Which of 14 crystals that contain sulfur has a band gap of 1.508 eV, within 0.090 eV? I calculate the band gap with PBE+D3(BJ) in SIESTA, one candidate at a time. For each candidate, the volume per atom is available from earlier calculations:

| candidate | structure | volume per atom (Å³) |
|---|---|---|
| Cd6Te4SeS | C222 | 32.028 |
| Ga2SeS | R3m | 23.335 |
| Hg6Te4SeS | C222 | 32.644 |
| Na2Bi2SO3 | Imm2 | 20.095 |
| CdS | wurtzite | 25.305 |
| SnSeS | Cm | 24.635 |
| La2SO2 | P-3m1 | 19.642 |
| SnS2 | P6_3mc | 22.652 |
| Bi2Sb2Te5S | C2/m | 31.892 |
| AlAgS2 | I-42d | 21.123 |
| In2CS | P3m1 | 21.243 |
| ZnCd3S4 | Cm | 23.835 |
| Se2S | C2 | 24.398 |
| AlInCu2S4 | I-4 | 19.746 |

Earlier results for crystals that contain sulfur show that those with a larger volume per atom mostly have a smaller band gap. I used this to choose among the candidates.

For Bi2Sb2Te5S, the first candidate, I get 0.000 eV.

To bring the value up, I pick ZnCd3S4, with a smaller volume per atom (23.835 Å³), and get 1.450 eV.

With this result, the search is complete. This is the crystal I was after.